The question is which of 12 crystals that contain aluminium has a minimum direct gap of 6.942 eV, within 0.200 eV. I calculate the minimum direct gap for one candidate at a time with QSGW in VASP 6.6.1. The geometries had been relaxed with r2SCAN before I ran these calculations. Known beforehand is the mean atomic mass of each candidate, as listed here:

\begin{tabular}{lrr}
\hline
candidate & structure & mean atomic mass (u) \\
\hline
La2AlGaO6 & R-3 & 47.1 \\
HfAl2Ru & F-43m & 83.4 \\
TiAl2Ru & F-43m & 50.7 \\
GaAlAs2 & P3m1 & 61.6 \\
LaAlO3 & R-3c & 42.8 \\
AlInSbAs & P3m1 & 84.6 \\
Mg2TaAlO6 & Fm-3m & 35.3 \\
ZrAl2PbO6 & R32 & 44.8 \\
AlGa2Ag3O6 & C2/m & 48.8 \\
LaScAl2O6 & P-3m1 & 33.4 \\
Sr2TaAlO6 & Fm-3m & 47.9 \\
AlInAs2 & P3m1 & 72.9 \\
\hline
\end{tabular}

In earlier results for crystals that contain aluminium, the ones with a higher mean atomic mass have mostly shown a smaller minimum direct gap. This guides which candidate I try next. I start with Sr2TaAlO6. Its minimum direct gap comes out as 6.600 eV. Too low. The next candidate has a lower mean atomic mass: ZrAl2PbO6 (44.8 u). The result is 5.084 eV. For ZrAl2PbO6, the value went the wrong way, contrary to the rule of thumb, so the mean atomic mass does not decide everything. I go on. With the result below the target, I go to a lower mean atomic mass and calculate LaScAl2O6 (33.4 u). It gives 6.933 eV. That matches the target of 6.942 eV within the tolerance, and I stop after three runs.